Of 11 cadmium-doped crystals, I want the one whose change in volume per atom is 3.275 %, within 0.200 %. Calculations with PET-OMat-S in UPET 0.3.1 are done for one candidate at a time.

Earlier calculations provide the distance to the site's neighbours for all candidates, listed here.

\begin{tabular}{lrrr}
\hline
candidate & crystal structure & defect & mean distance to neighbours (Å) \\
\hline
Al5As4P & R3m & Cd-doped, cell of 30 atoms & 2.6235 \\
AlGa2InSb4 & Pmm2 & Cd-doped, cell of 32 atoms & 2.8063 \\
GaIn2As3 & P3m1 & Cd-doped, cell of 24 atoms & 2.6388 \\
Al5Ga2InN8 & P-42m & Cd-doped, cell of 32 atoms & 2.1804 \\
BPO4 & I-4 & Cd-doped, cell of 30 atoms & 2.1135 \\
Al5GaAs6 & P3m1 & Cd-doped, cell of 48 atoms & 2.5978 \\
ScAlMgO4 & R3m & Cd-doped, cell of 28 atoms & 2.1521 \\
Li2AuP & P6\_3/mmc & Cd-doped, cell of 32 atoms & 2.8880 \\
Sc2O3 & C2/m & Cd-doped, cell of 45 atoms & 2.3063 \\
MgIn & Cmmm & Cd-doped, −2\% biaxial strain in the (110) plane, cell of 32 atoms & 3.2241 \\
Co & fcc & Cd-doped, cell of 27 atoms & 2.6037 \\
\hline
\end{tabular}

Among cadmium-doped crystals, the distance to the site's neighbours and the change in volume per atom have mostly moved in opposite directions in earlier results: where the distance to the site's neighbours is larger, the change in volume per atom is usually smaller. The search uses this as a guide.

The first candidate is Cd-doped MgIn, and its change in volume per atom comes out as 0.454 %.

That is too low, so the next candidate should have a smaller distance to the site's neighbours: Cd-doped Li2AuP, with 2.8880 Å. It gives 1.846 %.

A linear estimate from the last two results gives a distance to the site's neighbours of about 2.5430 Å. The closest remaining candidate is Cd-doped Al5GaAs6 (2.5978 Å). Its result is 0.820 %.

The result for Cd-doped Al5GaAs6 moved away from the target, against the rule of thumb, so distance to the site's neighbours is not all that matters. The search continues. Since the value is too low, a smaller distance to the site's neighbours is needed. Cd-doped Sc2O3 has 2.3063 Å and gives 1.595 %.

The result is below the target. I turn to a crystal with a smaller distance to the site's neighbours, Cd-doped Al5Ga2InN8 (2.1804 Å), which gives 3.168 %.

So this is the crystal that fits the target of 3.275 %. The search ends after five runs.